Searching crystals of space group P31m for a target Young's modulus

The task is to find, among 14 crystals of space group P31m, one with a Young's modulus of 95 GPa within 2 GPa. Candidates are calculated one after another using Stillinger-Weber in LAMMPS. The table below lists the volume per atom of every candidate, taken from earlier calculations.

```
candidate       volume per atom (Å³)
Zn3Hg3TeSe2S3                  24.88
Zn6Cd6Te2SeS9                  23.90
Zn3Cd2HgTe3Se3                 27.79
ZnHg8Te6S3                     29.93
Zn2Cd2TeSe2S                   25.78
Cd5HgTe6                       33.93
Zn5CdTe3Se3                    26.38
Cd12TeSe2S9                    25.99
Cd6TeSe3S2                     27.63
ZnCd5SeS5                      24.44
Cd3Hg3TeSe2S3                  27.25
Hg6Te3SeS2                     29.62
Zn6Te3Se2S                     25.17
Zn6Te5S                        26.76
```

Earlier results for crystals of space group P31m show that those with a larger volume per atom mostly have a lower Young's modulus, and we use this to guide the choice.

The first candidate is Cd6TeSe3S2, whose Young's modulus comes out at 80 GPa.

To bring the value up, we pick a crystal with a smaller volume per atom: Zn6Te3Se2S, at 25.17 Å³. This gives 90 GPa.

From a straight line through the two most recent results, we need a volume per atom of about 23.94 Å³. Zn6Cd6Te2SeS9, with 23.90 Å³, is the closest of the remaining candidates and gives 95 GPa.

This is the crystal we were looking for, so the search stops here.